**Selection of a crystal by effective electron mass among crystals that contain bismuth**

The task is to find which of 12 crystals that contain bismuth has an effective electron mass of 0.415 mₑ, within 0.010 mₑ. The effective electron mass is calculated for one candidate at a time with PBE+D3(BJ) in CP2K.

Values of band gap for each candidate, from earlier calculations, are listed below.

| candidate | structure | band gap (eV) |
|---|---|---|
| BiSBr | Pnma | 1.8 |
| AlBiSe3 | R3c | 0.9 |
| Bi4S4I3Cl | Pm | 1.4 |
| BiSbTe2S | R3m | 0.3 |
| Bi4Sb4Te5SeS6 | Pm | 0.5 |
| AgBiH4O4 | P2/m | 0.9 |
| RbBiO2 | R-3m | 0.7 |
| LiBiI4 | C2/m | 2.0 |
| Bi4Sb4TeSe5S6 | Pm | 0.3 |
| Bi4S4ICl3 | Pm | 1.5 |
| CaMg2Bi2 | P-3m1 | 0.6 |
| AgBiTeSe | R3m | 0.5 |

Earlier results show that effective electron masses of crystals that contain bismuth mostly rise with their band gaps. The choice of candidates follows this. The first candidate is Bi4Sb4Te5SeS6. Its effective electron mass comes out as 0.188 mₑ. Too low. Moving to a larger band gap, the next run is Bi4S4I3Cl (band gap 1.4 eV), with a result of 0.372 mₑ. A linear estimate from the last two results gives a band gap of roughly 1.6 eV. The closest remaining candidate is Bi4S4ICl3 (1.5 eV), with a result of 0.416 mₑ. With this result the target of 0.415 mₑ is met. This is the crystal sought.